The goal is to find, among 13 crystals of space group Cmcm, one with a minimum direct gap of 5.2 eV to within 0.2 eV. We compute the minimum direct gap candidate by candidate, using HSE06@PBE in GPAW. Before any of these calculations, the crystal structures had been relaxed with PBEsol, which is another method. Each candidate comes with a known mean atomic mass:

```
candidate  mean atomic mass (u)
CaSO4                      22.7
NaAsF4                     29.0
MgZr2O5                    35.8
MgAgPO4                    32.4
Ca3SnH2                    40.2
La3ReO8                    60.9
CsAuO2                     90.5
MgGeO3                     29.0
Ag2S                       82.6
Hf2ZnO5                    62.8
Ag2SiO3                    48.6
InI                       120.9
NaPF4                      21.7
```

Because earlier results for crystals of space group Cmcm show a higher mean atomic mass mostly paired with a smaller minimum direct gap, the mean atomic mass guides which candidate to try.

The search opens with MgGeO3, with a minimum direct gap of 4.5 eV. Below the target. Next is NaPF4, whose mean atomic mass is lower at 21.7 u, giving 5.2 eV. So this is the crystal we were looking for.